## Choosing a crystal with a set bulk modulus from a group of crystals of space group Cmmm that contain sulfur

I wanted to find out which of 9 crystals of space group Cmmm that contain sulfur had a bulk modulus of 128.87 GPa, within 3.00 GPa. The candidates were calculated one at a time with PET-OMAD-S in UPET. From earlier calculations, the mean nearest-neighbour distance of every candidate was already known. These values are listed below.

```
candidate,mean nearest-neighbour distance (Å)
HfWS4,2.4014
TaNbW2S8,2.3723
Mg4TeSeS2,2.6929
NaBiS2,2.8014
Sn4TeSeS2,2.9420
W2MoS9,2.3222
Cd4TeSeS2,2.7807
Ge3SnS4,2.6840
W2MoS3O6,2.0069
```

Earlier results showed a trend for crystals of space group Cmmm that contain sulfur: those with a larger mean nearest-neighbour distance mostly had a lower bulk modulus. This guided which candidate was tried.

I started with Ge3SnS4, which gave 66.22 GPa.

This was too low, so a crystal with a smaller mean nearest-neighbour distance was chosen next: W2MoS3O6, whose mean nearest-neighbour distance was 2.0069 Å. It gave 126.19 GPa.

Since this was close enough to 128.87 GPa, this crystal was the one looked for and the search ended after two runs.